Calculations with SevenNet-l3i5, performed in SevenNet 0.13.0, are used to determine the share of Al replaced by Ga at which MgAl2O4 (spinel) attains a mean nearest-neighbour distance of 2.0040 Å, within 0.0030 Å. Runs are restricted to the settings 0, 25, 50, 75 and 100 %.

The initial run is made at 25 % and gives 1.9492 Å.

This value is too low, and a single run does not show which way to go. A second run is therefore made at 50 %, giving 1.9570 Å.

The last step went the right way but not far enough, so the next run is made further on, at 100 %. It gives 2.0026 Å.

As this is within the tolerance of the target value, no further runs were made. The search required three runs.